We calculate the in-plane stress of Mn3TeO6 (R-3) with PBE in VASP 6.6.1 at several values of the biaxial strain in the (0001) plane, and stop when it reaches 2.0 GPa within 0.4 GPa. We restrict the search to -2, -1, +1 and +2 %, since the setup allows runs at these settings only.

Our first run uses -1 % and returns -1.8 GPa. The last run leaves the value too low. It is known that more stretching needs more tensile stress. Accordingly, the next run takes +2 %, giving 3.6 GPa.

By a linear estimate, the target lies at about +1.1 %. The run at +1 %, the nearest available setting, gives 1.8 GPa. The run at +1 % gives 1.8 GPa and meets the target of 2.0 GPa. The search takes three runs.